# Screening crystals that contain fluorine for a target effective hole mass

Among 12 crystals that contain fluorine, we look for one whose effective hole mass lies within 0.1 mₑ of 2.0 mₑ. The calculations use Quantum ESPRESSO 7.5 at the PBEsol level, one candidate at a time.

Each candidate's minimum direct gap has already been calculated. The values are summarised in the table below.

| candidate | minimum direct gap (eV) |
|---|---|
| ZrSiN2F2 (Fdd2) | 3.055 |
| Mg4H7F (Amm2) | 4.557 |
| LiZnAlF6 (P312) | 6.145 |
| Cs2RbInF6 (Fm-3m) | 5.637 |
| BeCdF4 (Cmmm) | 4.122 |
| BaYSe2F (P4/mmm) | 1.688 |
| CsPbF3 (cubic perovskite) | 2.603 |
| ScHF2 (P4/mmm) | 2.936 |
| Ba3Sc2O5F2 (I4/mmm) | 4.165 |
| Cs2BrF (Heusler) | 4.809 |
| Pb2OF2 (Cmmm) | 1.516 |
| ScZn2S3F (P-6m2) | 1.646 |

Earlier results for crystals that contain fluorine show that those with a larger minimum direct gap mostly have a larger effective hole mass, and this guides the choice of the next candidate. We begin with BeCdF4, which gives 1.4 mₑ. As the value falls short of the target, a crystal with a larger minimum direct gap is chosen next. This is Cs2RbInF6, at 5.637 eV, and the result is 1.8 mₑ. Too low. The next choice is LiZnAlF6, whose minimum direct gap of 6.145 eV is larger, and it yields 2.0 mₑ. As this falls within the tolerance, the search ends with this crystal after three runs.